# Finding the strain along [010] under uniaxial stress that gives Zn3Pt3Sn2 (Pm) a desired volume per atom

We ask at which strain along [010] under uniaxial stress the volume per atom of Zn3Pt3Sn2 (Pm) reaches 18.96 Å³, within 0.01 Å³, and answer this with SevenNet-0 calculations in SevenNet 0.13.0. Runs are available at -0.8, 0, +0.8 and +1.6 % and at no other settings.

Beginning at 0 %, we find 18.99 Å³.

The value so far is too high. Since stretching a crystal usually gives it more volume, the next run moved to -0.8 %, which gave 18.96 Å³. That result lies within the tolerance, and no further runs were needed. The search took two runs in total.